## Search over biaxial strain in the (110) plane for a target density of PtRh (P4/mmm)

For PtRh (P4/mmm), the biaxial strain in the (110) plane was sought at which the density equalled 16.322 g/cm³ to within 0.020 g/cm³. The density was calculated with optB88-vdW using SIESTA 5.4.2. Runs were possible only at the following settings: -1.6, -0.8, 0, +0.8 and +1.6 %.

The first run, at 0 %, gave 16.518 g/cm³. The current value was too high, and because stretching a crystal usually lowers its density, the search turned to the side this implied. At +1.6 % the result was 16.309 g/cm³. This value satisfied the tolerance set for the target, and the search finished after two runs in total.